## Finding the right Debye temperature among crystals of space group C2/m that contain gold

This section looks for a crystal among 8 crystals of space group C2/m that contain gold whose Debye temperature is 211.77 K, give or take 0.60 K. Candidates are calculated one by one with EAM in LAMMPS.

The table below summarizes what earlier calculations give for the mean nearest-neighbour distance of each candidate.

\begin{tabular}{lr}
\hline
candidate & mean nearest-neighbour distance (Å) \\
\hline
AgAuPd2 & 2.7937 \\
CoAgAu2 & 2.7220 \\
AgAu3Pd2 & 2.8211 \\
CoCuAu2 & 2.6777 \\
Ni2AgAu & 2.6754 \\
FeAu3 & 2.7522 \\
AgAu3Pd4 & 2.7925 \\
AgAuPt2 & 2.7725 \\
\hline
\end{tabular}

The choice is guided by earlier results for crystals of space group C2/m that contain gold: those whose mean nearest-neighbour distance is larger mostly have a Debye temperature that is lower.

Our first calculation, for CoCuAu2, yields 227.33 K. The last result is too high, which points to a crystal with a larger mean nearest-neighbour distance. For FeAu3, with 2.7522 Å, we get 211.87 K. This is the crystal we were looking for, so the search stops here.